# Determination of the shear strain between [11-20] and [1-100] at which SiC (P6_3mc) attains a target minimum direct gap

The aim was to find the shear strain between [11-20] and [1-100] for which the minimum direct gap of SiC (P6_3mc) equals 3.126 eV to within 0.010 eV. To this end, PBEsol calculations were run with FLEUR. Calculations can be performed only at the following settings: 0, +1.2, +2.4 and +3.6 %.

A first calculation was made at +1.2 %, yielding 3.199 eV. The first value lies above the target. To establish which way to proceed, a second run was carried out at 0 %. The result was 3.244 eV. A straight line through the last two runs reaches the target at about +3.1 %. The nearest available setting, +3.6 %, was used next and gave 3.091 eV. Drawing a straight line through the last two points yields about +2.8 % for the target. The next run was therefore performed at +2.4 %, giving 3.146 eV. The target of 3.126 eV is bracketed by the results for +2.4 % and +3.6 %, two neighbouring settings, yet it is not met within the tolerance by either. Of the two, +2.4 % comes closest, with 3.146 eV. If a straight line is drawn between the results, the target is reached at about +2.8 %.